### Finding the biaxial strain in the (010) plane that sets the in-plane stress of SrNb2C2 (P2/m)

Here the biaxial strain in the (010) plane is varied until the in-plane stress of SrNb2C2 (P2/m) lies within 0.500 GPa of 3.565 GPa. Every run uses BLYP and the program SIESTA. Runs are available at -2, -1, +1 and +2 % only, so the answer must be sought among these settings.

We begin at -1 % and obtain -2.687 GPa. As the current value is too low and more stretching needs more tensile stress, the search moves to +2 %. This gives 4.786 GPa. The target lies between the results at -1 % and +2 %, so the next run is at +1 %, between the two. It gives 2.530 GPa. No available setting meets the tolerance. The target, 3.565 GPa, falls between the results at the neighbouring settings +1 % and +2 %, and the nearer of them is +1 %, giving 2.530 GPa. Interpolating linearly between the two, we would reach the target at roughly +1.5 %.